# Which of the crystals that contain arsenic has the wanted Debye temperature

We look for a Debye temperature of 273.57 K, within 10.00 K, among 12 crystals that contain arsenic. The candidates are calculated one after the other with PBEsol, run in GPAW 26.7.0. Earlier calculations provide a useful starting point. The table lists the volume per atom of every candidate.

| candidate | structure | volume per atom (Å³) |
|---|---|---|
| In5SbAs4 | Imm2 | 29.22 |
| NbAs2 | C2/m | 17.70 |
| Na3AsS4 | I-43m | 21.31 |
| TiAs | rock salt | 16.83 |
| Al3AsP2 | I-4m2 | 21.30 |
| Be2SiGeAs4 | I-4 | 19.29 |
| CdSiAs2 | I-42d | 23.69 |
| Ca2AsCl | R-3m | 25.78 |
| Al3Ga3SbAs5 | P3m1 | 23.91 |
| Al4SbAs3 | P3m1 | 24.41 |
| AlB2AsP2 | I-4m2 | 15.00 |
| In3AsP2 | Imm2 | 26.16 |

For crystals that contain arsenic, earlier results suggest a pattern. Where the volume per atom is larger, the Debye temperature is mostly lower. We let this guide the search.

First in line is Al3AsP2. The calculated Debye temperature is 467.92 K. That is too high, so next we pick a crystal with a larger volume per atom: In3AsP2, at 26.16 Å³. It gives 275.19 K. That is close enough to 273.57 K, and the search ends with this crystal.